The question was which of 10 crystals that contain tin comes to a maximum zone-centre phonon frequency without LO shift of 582 cm⁻¹, within 10 cm⁻¹. I calculated the maximum zone-centre phonon frequency without LO shift one candidate at a time with PBEsol in SIESTA 5.4.2. The following table gives the volume per atom of all the candidates, as found in earlier calculations.

| candidate | volume per atom (Å³) |
|---|---|
| AuSn3 (Cu3Au type) | 23.989 |
| CuAg2Sn (Pmn2_1) | 16.956 |
| ZrSnO3 (P4mm) | 14.302 |
| NaSn3 (Cu3Au type) | 25.888 |
| Ca3SnO (Pm-3m) | 21.848 |
| Cs4SnS4 (P-43m) | 37.242 |
| Li4NiHg2Sn (R3m) | 15.843 |
| CdCu2SnS4 (I-42m) | 20.859 |
| LuAuSn (half-Heusler) | 23.539 |
| Li2CuSn (F-43m) | 15.141 |

The choice was guided by earlier results for crystals that contain tin, where those with a larger volume per atom mostly have a lower maximum zone-centre phonon frequency without LO shift.

1. My first choice was AuSn3, and its maximum zone-centre phonon frequency without LO shift turned out to be 130 cm⁻¹.
2. The value fell short, so I went on to ZrSnO3, whose volume per atom of 14.302 Å³ is smaller. It came out at 589 cm⁻¹.

This is therefore the crystal the search was meant to find, reached after two runs.